Searching among point defects in crystals that contain oxygen for a chosen change in volume per atom

This search asks which of 11 point defects in crystals that contain oxygen reaches a change in volume per atom of −1.297 %, with a tolerance of 0.200 %. The calculations use HSE06 in the unnamed plane-wave code and treat the candidates one by one.

For each candidate we also know the distance to the site's neighbours from previous calculations. These values are collected in the following table.

| candidate | crystal structure | defect | mean distance to neighbours (Å) |
|---|---|---|---|
| YTaO4 | P2/c | 12.5% Se | 2.50 |
| TaNO | P2_1/c | 4.17% P | 2.36 |
| Sr2ZnCu2S2O2 | I4/mmm | 10% Cl | 3.06 |
| LaVO4 | I4_1/amd | Ti-doped, cell of 36 atoms | 1.80 |
| Sr4SnO6 | R-3c | Ga-doped, cell of 44 atoms | 2.03 |
| La3SnO3 | C2/m | As-doped, cell of 28 atoms | 2.87 |
| ZrO2 | P2_1/c | Na-doped, cell of 24 atoms | 2.31 |
| Sc6TeO12 | R-3 | Ga-doped, cell of 38 atoms | 2.08 |
| BaNi2As2O8 | R-3 | P-doped, cell of 52 atoms | 1.55 |
| Bi2TeO2 | I4/mmm | 10% Sb | 2.13 |
| In2Si2O7 | C2/m | B-doped, cell of 44 atoms | 1.48 |

To choose among the candidates, we rely on earlier results for point defects in crystals that contain oxygen. In those, a larger distance to the site's neighbours has mostly been accompanied by a larger change in volume per atom.

For Ti-doped LaVO4, the first candidate, the result is 0.824 %.

Since the result is too high, the next candidate should have a smaller distance to the site's neighbours. P-doped BaNi2As2O8, at 1.55 Å, gives −0.958 %.

From a linear estimate based on the last two results, the target lies at a distance to the site's neighbours of about 1.50 Å. Among those left, B-doped In2Si2O7 is nearest (1.48 Å) and gives −1.355 %.

B-doped In2Si2O7 meets the target with −1.355 %, so the search ends after three runs.